The question is which biaxial strain in the (100) plane gives Sr2TaInO6 (C2/m) a volume per atom of 14.5 Å³, to within 0.1 Å³, and it is answered by PBE calculations in VASP. Here the available settings are 0, +1, +2 and +3 %, and results exist for no others.

The first run, at 0 %, gives 13.9 Å³.

As the value we have is too low, we use the fact that stretching a crystal usually gives it more volume to decide where to go next. This points to +1 %, for which the calculation gives 14.0 Å³.

The value moved the right way but not far enough. A run further on, at +3 %, gives 14.4 Å³.

With 14.4 Å³ at +3 %, the target of 14.5 Å³ is met, and the search ends after three runs.